Search over share of B replaced by Ga for the lattice parameter a of BP (zinc blende)

BP (zinc blende): the share of B replaced by Ga that gives a lattice parameter a of 5.029 Å within 0.090 Å is sought. Each run uses PBEsol in VASP. The grid of settings is fixed at 0, 25, 75 and 100 %, so every run has to use one of these.

Run 1: 25 %, result 4.762 Å. Result too low, direction unknown. At 0 %: 4.521 Å.

Drawing a line through the last two results gives about 53 %. At 75 % the result is 5.209 Å. The search ends without a match. The target of 5.029 Å falls between the results for 25 % and 75 %, two neighbouring settings, and both miss the tolerance. 75 % comes closest, with 5.209 Å. Linear interpolation puts the target near 55 %.